# Locating the biaxial strain in the (010) plane at which CdSeO3 (Pnma) attains a target density

Calculations with PET-OMAD-S (UPET) are used to find the biaxial strain in the (010) plane that brings the density of CdSeO3 (Pnma) to 5.87 g/cm³, within 0.01 g/cm³. Calculations are available only at the following settings: 0, +0.8, +1.6 and +2.4 %.

The first setting, 0 %, yields 5.90 g/cm³. It is known that stretching a crystal usually lowers its density. As the value so far is too high, the search moves to +1.6 %, which gives 5.83 g/cm³. Taking the last two results as linear gives about +0.69 % for the target. The nearest available setting is +0.8 %, with 5.87 g/cm³. This agrees with the target within the tolerance. The search ends after three runs.

All runs described above are listed below in the order performed.

| strain (%) | density (g/cm³) |
|---|---|
| 0 | 5.90 |
| 1.6 | 5.83 |
| 0.8 | 5.87 |